# A search of point defects in crystals that contain iron for a target defect formation energy

We wish to identify which of 12 point defects in crystals that contain iron comes within 0.20 eV of a defect formation energy of 2.69 eV. Each candidate is calculated separately in the unnamed plane-wave code with PBEsol. The following table gives the maximum shift of a host atom for every candidate. These values were obtained in earlier calculations.

```
candidate,crystal structure,defect,max. shift of a host atom (Å)
Li2V2MnFeO8,C2/m,"O vacancy (next to 1 Li, 1 Mn and 1 V), cell of 41 atoms",0.1
KFe2As2,I4/mmm,"K vacancy, cell of 24 atoms",0.1
Fe2MoB4,Immm,"B vacancy (9-fold site), cell of 34 atoms",0.1
MgFe4GeO8,F-43m,"O vacancy (next to 3 Fe and 1 Mg), cell of 27 atoms",0.2
Fe7Ni,Cmmm,"Fe vacancy (site 4 of 4), cell of 31 atoms",0.1
ThFe2SiC,Cmcm,"Th-on-Fe antisite, cell of 30 atoms",0.6
Ga5Fe3Co8,R-3m,"Ga-on-Fe antisite (site 1 of 2), cell of 48 atoms",0.0
MnFe6Co,Amm2,"Co-on-Fe antisite (site 4 of 4), cell of 32 atoms",0.0
FeGe,P2_13,"Ge-on-Fe antisite, cell of 32 atoms",0.2
FePd3,Cu3Au type,"Fe-on-Pd antisite, cell of 32 atoms",0.0
Al5Fe3,P4/mmm,"Al vacancy (site 3 of 3), cell of 31 atoms",0.3
FeAs2,Pnnm,"Ar interstitial, cell of 25 atoms",1.5
```

Among point defects in crystals that contain iron, a larger maximum shift of a host atom has mostly gone together with a higher defect formation energy in earlier results. This helps us decide which candidate to try next.

To begin with, we calculate the Fe-on-Pd antisite in FePd3 and find a defect formation energy of 0.55 eV. This is too low, so we next choose a crystal with a larger maximum shift of a host atom: the Al vacancy in Al5Fe3, whose maximum shift of a host atom is 0.3 Å. It gives 2.57 eV. This crystal meets the target within the tolerance, which concludes the search.